Adjusting share of Ga replaced by In to reach a set density for GaN (wurtzite)

This section looks for the share of Ga replaced by In at which the density of GaN (wurtzite) is 6.67 g/cm³, within 0.04 g/cm³. All runs use PET-OMat-S+D3(BJ) in UPET 0.3.1. Calculations can be carried out only at the following settings: 0, 12.5, 50, 75 and 100 %.

The first run, at 12.5 %, gives 6.18 g/cm³.

Too low so far. With only one run the direction is unknown, so 75 % is tried next and gives 6.69 g/cm³. This is within the tolerance of the target, and the search ends.